The task is to find the biaxial strain in the (11-20) plane that brings the volume per atom of InFeO3 (R3c) to 11.897 Å³ within 0.020 Å³. I use SevenNet-l3i5 in SevenNet for each run. For the calculations, I am limited to -1, 0, +1 and +2 %.

Starting at 0 %, I get 11.787 Å³. So far the value is too low. From physics, stretching a crystal usually gives it more volume. I therefore continue with +1 %, and the result is 11.909 Å³.

With this I have met the target of 11.897 Å³ after two runs. For exactly 11.897 Å³, interpolation between my runs gives about +0.90 %.